Searching among crystals that contain selenium for a chosen minimum direct gap

The question is which of 12 crystals that contain selenium has a minimum direct gap within 0.10 eV of 1.00 eV. Calculations with HSE06+D3(BJ) in VASP are made for one candidate after another. Each crystal structure had first been relaxed using r2SCAN+D3(BJ).

The table below gives the known mean atomic mass for every candidate.

```
candidate,structure,mean atomic mass (u)
Sn3TeSe8,R-3m,93.0
In2Se3,R-3m,93.3
Ga2SeS,R3m,62.6
TiSn2Se2S4,C2/m,63.5
BeSe,zinc blende,44.0
GeSnBi4Se8,Cm,118.5
MoSeS,R3m,69.0
HfSe2,R-3m,112.1
Se2C,Cmce,56.7
Sb2TeSe2,C2/m,105.8
Sb4Te5Se,P2/m,120.4
ZrSn2Se2S4,C2/m,68.3
```

Earlier results for crystals that contain selenium show that those with a higher mean atomic mass mostly have a smaller minimum direct gap. This guides the choice of candidates.

Beginning with MoSeS, the calculated minimum direct gap is 2.04 eV. Since the result lies above the target, a crystal with a higher mean atomic mass is taken next: In2Se3, at 93.3 u, which gives 1.04 eV. The result meets the target of 1.00 eV within the tolerance. This crystal is the one sought, and the search ends after two runs.